Here 12 crystals of space group R-3m that contain nitrogen are screened for a density of states near the Fermi level of 0.383 states/eV per atom, with a tolerance of 0.020 states/eV per atom, by calculating one candidate after the other with PBE in GPAW 26.7.0. For each candidate, the mean nearest-neighbour distance is known from previous calculations and is shown below.

| candidate | mean nearest-neighbour distance (Å) |
|---|---|
| Ti2CN | 2.14 |
| Ti2PN | 2.24 |
| Sn2PN | 2.57 |
| Hf2PN | 2.39 |
| ZrMoN2 | 2.22 |
| Ba2N | 2.78 |
| Pb2IN | 2.84 |
| TiMoN2 | 2.12 |
| Sn2NCl | 2.66 |
| Ca2N | 2.43 |
| Pb2BrN | 2.78 |
| Zr2PN | 2.40 |

In earlier results for crystals of space group R-3m that contain nitrogen, those with a larger mean nearest-neighbour distance have mostly had a lower density of states near the Fermi level, and this guides the choice here.

The first candidate is Zr2PN, and its density of states near the Fermi level comes out at 0.277 states/eV per atom. The value falls short, so the next choice is Ti2PN, whose mean nearest-neighbour distance of 2.24 Å is smaller. Its result is 0.395 states/eV per atom. This is the one we were after, which ends the search after two runs.